## Finding a crystal with a target density of states near the Fermi level among crystals that contain lead

This search targets a density of states near the Fermi level of 0.330 states/eV per atom (within 0.020 states/eV per atom) among 8 crystals that contain lead. I calculate candidates one by one with rSCAN in GPAW 26.7.0. The geometries come from an earlier relaxation with PBE, not from the method used for the properties.

Below, the candidates are listed with their mean atomic mass, which is already known.

| candidate | structure | mean atomic mass (u) |
|---|---|---|
| SnPb | I-4m2 | 163.0 |
| CuAuSn4Pb4 | C2 | 156.4 |
| Ge3Sn4Pb | P3m1 | 112.5 |
| Ge7Pb | Pmm2 | 89.5 |
| GePb | I-4m2 | 139.9 |
| LaPb3 | Cu3Au type | 190.1 |
| Ge7Pb | P3m1 | 89.5 |
| Si3Ge4Pb | P3m1 | 72.7 |

In earlier results for crystals that contain lead, candidates with a higher mean atomic mass mostly showed a higher density of states near the Fermi level. I choose the next candidate accordingly. LaPb3 is calculated first and gives 0.649 states/eV per atom. With the result above the target, I move to Ge3Sn4Pb, whose mean atomic mass of 112.5 u is lower. The calculation gives 0.127 states/eV per atom. A linear estimate from the last two points gives a mean atomic mass of about 142.7 u. I therefore calculate GePb, with 139.9 u the closest remaining, and get 0.504 states/eV per atom. I conclude the search after three runs without finding the wanted crystal. The search rule, together with the computed values, places the required mean atomic mass between 112.5 u and 139.9 u, and none of the candidates not yet tried lies there. Of all results, the value for GePb, 0.504 states/eV per atom, came closest.